Among 10 crystals of space group P2_1/m, we seek one with a bulk modulus of 24 GPa within 5 GPa. The calculations use PET-MAD-S 1.6 as implemented in UPET 0.3.1, one candidate at a time. The table gives the mean nearest-neighbour distance of the candidates, taken from earlier calculations.

\begin{tabular}{lr}
\hline
candidate & mean nearest-neighbour distance (Å) \\
\hline
SrAgBiSe3 & 2.8632 \\
Ba2Cd2BiAsF2 & 2.7256 \\
ReMoO6 & 1.8350 \\
CuAu2Sn & 2.7130 \\
ZrHfTiN3 & 2.2073 \\
NbMoTe3 & 2.7254 \\
Ge2SnN4 & 1.8628 \\
Ba2ZnAsN & 2.3500 \\
Ba2HI2F & 2.9854 \\
Ba2BrClF2 & 2.8683 \\
\hline
\end{tabular}

In earlier results for crystals of space group P2_1/m, a larger mean nearest-neighbour distance usually accompanies a lower bulk modulus. Candidates are chosen with this in mind.

We start with ReMoO6, which gives 177 GPa. The value lies above the target, so we move to a larger mean nearest-neighbour distance. Ba2Cd2BiAsF2 has 2.7256 Å and gives 41 GPa. A linear estimate from the last two results suggests a mean nearest-neighbour distance near 2.8369 Å. The closest remaining candidate is SrAgBiSe3, with 2.8632 Å. Its result is 40 GPa. Since the value is above the target, we try Ba2HI2F, with a larger mean nearest-neighbour distance of 2.9854 Å. This gives 27 GPa. The target, 24 GPa, is thus met by this crystal. In total the search took four runs.